Target Fermi velocity 4.80 ×10⁵ m/s, tolerance 0.30 ×10⁵ m/s, among 14 crystals of the NiAs type. Calculations one candidate at a time, PBE in ABINIT. Candidates with their known mean atomic mass:

| candidate | mean atomic mass (u) |
|---|---|
| CdAu | 154.7 |
| AlCo | 43.0 |
| NbP | 61.9 |
| CoCu | 61.2 |
| RhGe | 87.8 |
| WN | 98.9 |
| CrP | 41.5 |
| CrAs | 63.5 |
| FeO | 35.9 |
| CrSb | 86.9 |
| LiAu | 102.0 |
| AuHg | 198.8 |
| PtBi | 202.0 |
| GeSn | 95.7 |

The choice of candidate relies on earlier results for crystals of the NiAs type, in which a higher mean atomic mass mostly came with a higher Fermi velocity.

The first candidate, FeO, gives 1.51 ×10⁵ m/s. Since the value is below the target, RhGe follows, with its higher mean atomic mass of 87.8 u. It gives 7.51 ×10⁵ m/s. Straight-line estimate: mean atomic mass 64.4 u. Next: CrAs, at 63.5 u. Result 4.60 ×10⁵ m/s. This crystal meets the target within tolerance, found after three runs. End of search.